**Matching a target minimum optical phonon frequency within crystals of space group P3m1**

We search among 12 crystals of space group P3m1 for a crystal with a minimum optical phonon frequency of 25.09 cm⁻¹, within 4.00 cm⁻¹. We calculate the minimum optical phonon frequency for one candidate at a time with PET-OMat-S in UPET 0.3.1.

Earlier calculations provide the volume per atom of each candidate, listed in the following table.

```
candidate,volume per atom (Å³)
ZrHfTi2Mo8,17.550
Cd5HgTeSe5,31.096
BAsPN,14.286
Al2InN3,12.351
Hf2VCN2,10.999
Ga3SbP2,23.747
CoNiPt,12.762
Zr2Fe8WMo,13.238
Ge15Pb,25.078
Cr2WMoN4,9.295
Co2NiMo2Si4,13.869
GaInP2,23.643
```

The choice of candidates follows a trend seen in earlier results for crystals of space group P3m1. In these, a larger volume per atom usually comes with a lower minimum optical phonon frequency. The search begins with BAsPN, which yields 115.72 cm⁻¹. This is too high, so we turn to a crystal with a larger volume per atom: Cd5HgTeSe5, with a volume per atom of 31.096 Å³, gives 18.48 cm⁻¹. A smaller volume per atom should raise the result, so we calculate Ge15Pb, with 25.078 Å³, and find 23.73 cm⁻¹. The crystal thus meets the target of 25.09 cm⁻¹, and no further candidate is needed.